The question is which of 9 crystals of space group P3m1 has an effective electron mass of 0.09 mₑ, within 0.01 mₑ. The effective electron mass is calculated with PBE in GPAW 26.7.0 with local orbitals, one candidate at a time. The atomic positions and cell shapes had been optimized beforehand with PBEsol. For each candidate, the minimum direct gap had already been calculated. These values are as follows.

```
candidate	minimum direct gap (eV)
Mg3Zn2CdS6	1.993
Mg3Zn2CdSe6	1.311
ScInN2	1.533
MgZnSe2	1.690
AlGaBP3	1.159
ZnCdTe2	0.837
Mg3Zn2CdTe6	1.207
ScAlIn2As4	0.601
SiSnC2	2.125
```

Among crystals of space group P3m1, a larger minimum direct gap has in earlier results mostly gone with a larger effective electron mass, which served as a guide in choosing the next candidate.

A calculation for MgZnSe2, the first candidate, yields 0.14 mₑ. As the value is above the target, ScInN2 is chosen next for its smaller minimum direct gap of 1.533 eV, and it gives 0.21 mₑ. The value for ScInN2 departs from the expected trend, and the minimum direct gap is therefore not all that counts. As the value is above the target, ZnCdTe2 is chosen next for its smaller minimum direct gap of 0.837 eV, and it gives 0.08 mₑ. Its result meets the target of 0.09 mₑ within the tolerance, which identifies it as the crystal sought.